One candidate at a time, LDA runs in the unnamed code look for a crystal among 8 crystals of space group Pmm2 with a density of states near the Fermi level of 0.798 states/eV per atom, within 0.020 states/eV per atom. The table lists the mean nearest-neighbour distance of each candidate, as known from earlier calculations.

```
candidate  mean nearest-neighbour distance (Å)
Ru2PS                                     2.35
TaVS5                                     2.22
Cu3Ag3Sn2                                 2.70
CsTiTeSe                                  2.72
RbTiSeS                                   2.54
Ru2AsS                                    2.37
Ru2SbS                                    2.42
AlGa3SbN3                                 2.01
```

Since a larger mean nearest-neighbour distance has mostly meant a higher density of states near the Fermi level for crystals of space group Pmm2 in earlier results, the next candidate is picked by its mean nearest-neighbour distance.

The first candidate, Ru2SbS, gives 0.538 states/eV per atom. The result is too low. Next comes Cu3Ag3Sn2, whose mean nearest-neighbour distance is larger (2.70 Å). It gives 0.259 states/eV per atom. The result for Cu3Ag3Sn2 moved away from the target, against the rule of thumb, so mean nearest-neighbour distance is not all that counts. The search goes on. Since the result falls short of the target, the next candidate is chosen with a larger mean nearest-neighbour distance. This is CsTiTeSe, with a mean nearest-neighbour distance of 2.72 Å, and its calculation yields 0.810 states/eV per atom. The result for CsTiTeSe, 0.810 states/eV per atom, lies close enough to 0.798 states/eV per atom. This took three runs.